## Searching crystals of space group P-4m2 for a wanted elastic constant C11

Calculations with PET-OMAD-S in UPET 0.3.1, one candidate at a time, should find which of 10 crystals of space group P-4m2 has an elastic constant C11 of 153.86 GPa within 4.00 GPa. The table below lists the mean nearest-neighbour distance of every candidate, taken from earlier calculations.

```
candidate,mean nearest-neighbour distance (Å)
CuInS2,2.3346
Si2GeSn,2.4664
Al4SbP2N,2.2546
MgZnTe2,2.6806
CsGaCuAs2,2.6889
Pt2PbTeS2,2.4521
Ti2ZnCuSi4,2.5240
ZnBeS2,2.1692
AlGa2Sb4As,2.6822
GeSn2Pb4C,2.6549
```

Earlier results for crystals of space group P-4m2 show that those with a larger mean nearest-neighbour distance mostly have a lower elastic constant C11, and this guides the choice of the next candidate.

We begin with MgZnTe2 and obtain 66.82 GPa. This is too low, so the next candidate has a smaller mean nearest-neighbour distance: CuInS2, with 2.3346 Å. It gives 118.28 GPa. The result lies below the target. We therefore turn to ZnBeS2, whose mean nearest-neighbour distance of 2.1692 Å is smaller, and obtain 151.63 GPa. This crystal is therefore the one the search looks for.